# Searching among films that contain antimony for a prescribed ionisation energy

The ionisation energy is to be calculated, candidate by candidate, for 10 films that contain antimony until one matches 6.05 eV within 0.05 eV. All runs use PBE in GPAW 26.7.0.

For each candidate, the band gap is known from earlier calculations and is listed below.

```
candidate,crystal structure,film,band gap (eV)
AlGa4Sb5(100),Imm2,4.4 Å,1.035
PbSb2O6(11-20),P-31m,5.4 Å,2.528
Al10Ga5Sb6As9(100),–,"10 Å, Sb at the surface",0.370
InSb3Te4Se2(010),Cm,4.2 Å,1.386
AlIn2SbAs2(11-20),P3m1,4.4 Å,1.520
Al3SbAsP(11-20),P3m1,8.2 Å,0.936
AlGa3SbAs3(11-20),P3m1,6.2 Å,0.644
InBSbP(11-20),P3m1,7.9 Å,0.796
CdSbS2Cl(001),Pnma,6.4 Å,1.187
KSbO3(11-20),R-3,5.5 Å,2.391
```

Prior data on films that contain antimony link a larger band gap with a higher ionisation energy in most cases. This relation directs the search.

The search begins with InBSbP(11-20). Its calculated ionisation energy is 4.72 eV. The result falls short of the target. We turn to KSbO3(11-20), whose band gap is larger at 2.391 eV, and obtain 6.07 eV. After two runs, this crystal is identified as the one sought.